### Finding the pressure that gives ZrSnSe4 (Cmmm) its target lattice parameter a

At which pressure does the lattice parameter a of ZrSnSe4 (Cmmm) hit 8.7400 Å, within 0.0100 Å? We find out by running PET-OMAD-S calculations in UPET 0.3.1. The settings available for runs are 0, 1.5, 3, 4.5 and 6 GPa, and only those.

The first run, at 0 GPa, gives 8.9712 Å. So far the result is too high. We know that pressure usually shortens the lattice parameters, so that points to 3 GPa as the next setting. It gives 8.8386 Å. That moved toward the target but fell short, so we push on to 4.5 GPa and get 8.7848 Å. The straight line through the two most recent runs hits the target around 5.7 GPa. At 6 GPa, the nearest available setting, we get 8.7367 Å. Close enough to the target of 8.7400 Å, so we are done after four runs.